**Setting the electronic permittivity of Al5GaN6 (P3m1) by varying the strain along [0001] under uniaxial stress**

For Al5GaN6 (P3m1), we look for the strain along [0001] under uniaxial stress that brings the electronic permittivity to 4.718, within 0.004. The runs are done with PBEsol in VASP. Runs can only be done at -2.4, -1.2, 0, +1.2 and +2.4 %. Nothing in between is available.

The first run, at +2.4 %, gives 4.796.

With the first run at an extreme setting giving too high a value, there was only one way to go, and 0 % was run next, giving 4.745.

A straight line through the last two runs reaches the target at about -1.3 %. The nearest available setting is -1.2 %, which gives 4.727.

The last step went the right way but not far enough, so the next run is at -2.4 %. It gives 4.715.

This lies within the tolerance, and the search ends.

For exactly 4.718, interpolation between the runs suggests about -2.10 %.